## Finding the pressure that gives Sn3N4 (Fd-3m) its wanted change in volume per atom

For Sn3N4 (Fd-3m), we search for the pressure that yields a change in volume per atom of -4.4 % within 0.2 %, running PBEsol calculations in GPAW 26.7.0. We restrict the runs to 3, 6, 9 and 12 GPa, and no intermediate settings are computed.

At 6 GPa, the first calculation yields -3.0 %. We need a second point to find the direction, as the result is too high. At 3 GPa, the calculation yields -1.6 %. A linear estimate places the target at about 9.0 GPa. Taking the nearest available setting, 9 GPa, we obtain -4.4 %. This is within the tolerance of the target value, so the search ends.